Let us find, among 13 crystals of space group P3m1 that contain selenium, one whose effective hole mass is 0.380 mₑ within 0.020 mₑ. We calculate the candidates one by one with GLLB-SC in GPAW. The structures used here were relaxed beforehand with PBEsol. We start from the minimum direct gap of the candidates, which earlier calculations provide:

\begin{tabular}{lr}
\hline
candidate & minimum direct gap (eV) \\
\hline
Be3CdSeS3 & 3.64 \\
MgCdSeS & 3.25 \\
MgPb3Te2Se2 & 1.88 \\
ZnCd2SeS2 & 1.65 \\
Zn5PbTe5Se & 0.77 \\
MgPbSe2 & 2.65 \\
HgPbSeS & 1.36 \\
Zn2TeSe & 1.12 \\
Mg3HgSeS3 & 2.55 \\
Zn3Cd3SeS5 & 2.39 \\
Mg4TeSe3 & 3.53 \\
MgCd2Te2Se & 1.96 \\
Cd4Pb2Te3Se3 & 1.23 \\
\hline
\end{tabular}

Among crystals of space group P3m1 that contain selenium, a larger minimum direct gap has mostly gone with a larger effective hole mass in earlier results, which tells us where to look.

1. First up is MgPb3Te2Se2, with a result of 1.008 mₑ.
2. Since the result exceeds the target, the next candidate has a smaller minimum direct gap. This is Zn5PbTe5Se (0.77 eV), which gives 0.317 mₑ.
3. A straight line through the last two results puts the target at a minimum direct gap of about 0.87 eV. Of the remaining candidates, Zn2TeSe comes nearest (1.12 eV), and it gives 0.261 mₑ.
4. The value for Zn2TeSe went the wrong way. This shows that the minimum direct gap is only a rough guide. Being below the target, the result points to a larger minimum direct gap. For HgPbSeS (minimum direct gap 1.36 eV), the calculation gave 0.587 mₑ.
5. Drawing a straight line through the last two points, we expect the target near a minimum direct gap of 1.21 eV. The closest candidate left is Cd4Pb2Te3Se3, at 1.23 eV. Its result is 0.384 mₑ.

The result is close enough, so the search can stop here with this crystal.